Using PET-OMAD-S in UPET, we determined the pressure required for the density of TiSi2 (Fddd) to equal 4.296 g/cm³ within 0.020 g/cm³. Runs are available at 0, 4, 8 and 12 GPa and at no other settings.

An initial calculation at 0 GPa returned 4.177 g/cm³.

The next setting, 8 GPa, was selected on physical grounds: the value so far was too low, and pressure raises the density. This run gave 4.403 g/cm³.

The last two results, joined by a straight line, point to about 4.2 GPa. A calculation at the nearest available setting, 4 GPa, gave 4.295 g/cm³.

With this value inside the tolerance, the search was concluded.